The strain along [100] under uniaxial stress is varied until the density of Y6AlInN8 (C2/m) equals 6.009 g/cm³ to within 0.004 g/cm³. Each run is a calculation with r2SCAN in the unnamed code. Runs can be carried out at -0.75, 0, +0.75 and +1.5 % only.

Starting at +1.5 %, the value obtained is 5.955 g/cm³. With the value too low, the relation that stretching a crystal usually lowers its density determines the side on which to continue. The run at +0.75 % returns 5.982 g/cm³. From the last two points, a linear estimate puts the target at roughly 0.00 %. Using 0 %, the nearest available setting, the calculation gives 6.009 g/cm³. The deviation from 6.009 g/cm³ is within the tolerance. The search is therefore complete after three runs.

The following table records every run described above, in the order of execution.

```
strain (%)  density (g/cm³)
1.5                   5.955
0.75                  5.982
0                     6.009
```